Which of 10 crystals of space group P6_3/mmc had an elastic constant C44 of 19.7 GPa, within 2.0 GPa? We calculated one candidate after another with r2SCAN in GPAW. Earlier calculations had given the mean nearest-neighbour distance for every candidate, as listed below.

| candidate | mean nearest-neighbour distance (Å) |
|---|---|
| MoB2 | 1.9465 |
| Si | 2.3548 |
| KLiS | 2.7161 |
| NaAuTe | 2.9401 |
| Na3Sb | 3.1179 |
| RbLiS | 2.7824 |
| NaCuAs | 2.6066 |
| CsLiS | 2.8534 |
| NaAuSe | 2.7958 |
| NaLiS | 2.5795 |

For crystals of space group P6_3/mmc, a larger mean nearest-neighbour distance had mostly come with a lower elastic constant C44 in earlier results, so the search followed that trend.

First, CsLiS was calculated and gave 15.8 GPa. Too low: the next choice was NaAuSe, whose mean nearest-neighbour distance was smaller at 2.7958 Å. The result was 7.5 GPa. Against the rule, the result for NaAuSe was further from the target. Factors other than the mean nearest-neighbour distance played a part, and the search went on. Since the result was too low, we chose KLiS, with a smaller mean nearest-neighbour distance of 2.7161 Å. It gave 20.6 GPa. This was the crystal being looked for, and the search ended there.